Effect of biaxial strain in the (001) plane on the volume per atom of TaW5N6 (Pm)

Calculations with r2SCAN, performed in VASP 6.6.1, are used to determine the biaxial strain in the (001) plane at which TaW5N6 (Pm) attains a volume per atom of 10.255 Å³, within 0.010 Å³. The admissible settings for a run are limited to -0.8, 0, +0.8 and +1.6 %.

Starting at 0 %, the calculation gives 10.345 Å³.

At this stage the result was too high. It is known that stretching a crystal usually gives it more volume. Accordingly, the search moved to -0.8 %, where the calculated value was 10.259 Å³. This result lies within the tolerance, and the search ended.